## Searching crystals that contain oxygen for a wanted effective electron mass

Among 15 crystals that contain oxygen, we look for an effective electron mass of 0.66 mₑ. A deviation of up to 0.05 mₑ is accepted. Candidates are calculated one by one with PBEsol, using GPAW.

The table lists the minimum direct gap for each candidate. These values come from earlier calculations.

```
candidate           minimum direct gap (eV)
KNbO3 (P4mm)                           2.44
GePbO2 (Cmc2_1)                        1.70
GePb2O6 (C2)                           0.47
ZrSi3O8 (P-4m2)                        4.80
LuIn2BiO6 (P-3m1)                      1.91
Zr2GeSnO8 (Cmm2)                       2.51
WGe3O8 (C2)                            1.06
LaScTa2O8 (P2)                         3.98
Cs3CuO (P6_3/mmc)                      1.57
HfTi2SiO8 (Pmmm)                       1.34
Sc2HfGeO7 (Cm)                         4.51
Ba2ScNbO6 (P4/mmm)                     0.64
KCNO (R3m)                             4.71
Te8O (C2)                              0.62
Hf3TiO8 (C222)                         3.07
```

Earlier results for crystals that contain oxygen give a useful rule. A larger minimum direct gap mostly comes with a larger effective electron mass. So the minimum direct gap guides the choice. The first candidate is GePb2O6. Its effective electron mass comes out at 0.18 mₑ. This is too low. So the next crystal should have a larger minimum direct gap. We take GePbO2, with minimum direct gap 1.70 eV. It gives 0.30 mₑ. Below the target. Next candidate: Zr2GeSnO8, with a larger minimum direct gap of 2.51 eV. Result: 0.66 mₑ. So this is the crystal we were looking for.